The goal is an ionisation energy of 5.517 eV, within 0.040 eV, among 12 films that contain tellurium. The candidates are calculated one by one with PBE in VASP 6.6.1. The crystal structures used here had been relaxed beforehand with PBEsol.

The table below collects the band gap for every candidate, taken from earlier calculations.

| candidate | crystal structure | film | band gap (eV) |
|---|---|---|---|
| GeTe(001) | rock salt | 4.3 Å | 0.4 |
| LiScTe2(11-20) | R3m | 4.6 Å | 1.7 |
| Cd2TeS(11-20) | P3m1 | 8.7 Å | 1.6 |
| ZrGeTe4(110) | Cmc2_1 | 11.5 Å | 0.5 |
| CdPbTeSe(11-20) | R3m | 8.5 Å | 0.9 |
| CdPbTe2(11-20) | R-3m | 4.4 Å | 1.0 |
| ZnCd3HgTe5(010) | Cm | 9.1 Å | 1.3 |
| Cd3TeSeS(11-20) | P3m1 | 8.7 Å | 1.4 |
| ScGe2SbTe5(010) | Cm | 11.9 Å | 0.8 |
| Pb5TeSeS3(11-20) | R3m | 4.3 Å | 1.6 |
| NiPtTe2(11-20) | R3m | 3.9 Å | 0.2 |
| GeSnSb2Te5(010) | Cm | 12.2 Å | 0.5 |

Since earlier results for films that contain tellurium show that those with a larger band gap mostly have a higher ionisation energy, we let the band gap guide which candidate comes next. A first calculation for ZrGeTe4(110) gives an ionisation energy of 4.702 eV. Below target. A candidate with a larger band gap is taken: Cd2TeS(11-20), band gap = 1.6 eV, giving 5.542 eV. This is the crystal we were looking for, so the search ends here, after two runs.